At which strain along [110] under uniaxial stress does the density of La2AsN (P4/mmm) come to 6.433 g/cm³, within 0.008 g/cm³? I settle this with PBEsol calculations in Quantum ESPRESSO. The protocol allows runs at -1.2, 0, +1.2 and +2.4 % and at no other settings.

I start at 0 %. The result is 6.386 g/cm³. The last run left the value too low. Given that stretching a crystal usually lowers its density, the next setting should be -1.2 %. With it I get 6.437 g/cm³. This is close enough to 6.433 g/cm³, so no further run is needed. Interpolated between the runs, the value of exactly 6.433 g/cm³ lies at about -1.11 %.